Which of 14 crystals with the half-Heusler structure has a lattice parameter a of 5.9526 Å, to within 0.0400 Å? To find out, the lattice parameter a is calculated for one candidate at a time with LDA in VASP. What we do know beforehand is the mean atomic mass of every candidate, as follows.

| candidate | mean atomic mass (u) |
|---|---|
| CeSO | 62.73 |
| TiPtSi | 90.34 |
| CeSeO | 78.36 |
| InCdGe | 99.95 |
| DyNiSb | 114.32 |
| AlCuAu | 95.83 |
| LuPtBi | 193.01 |
| MgInGe | 70.58 |
| CoNiSi | 48.57 |
| NiGeAs | 68.75 |
| CeTeO | 94.57 |
| LiMgP | 20.74 |
| HfRhP | 104.12 |
| YPtBi | 164.32 |

Previous results for crystals with the half-Heusler structure suggest a useful rule: where the mean atomic mass is higher, the lattice parameter a is mostly larger too. The search makes use of this.

The search opens with CeTeO, and the result is 6.5716 Å. The last result is too high. Going to a lower mean atomic mass means LiMgP, with 20.74 u, and its result is 5.9154 Å. That settles it: this is the crystal that meets the target of 5.9526 Å.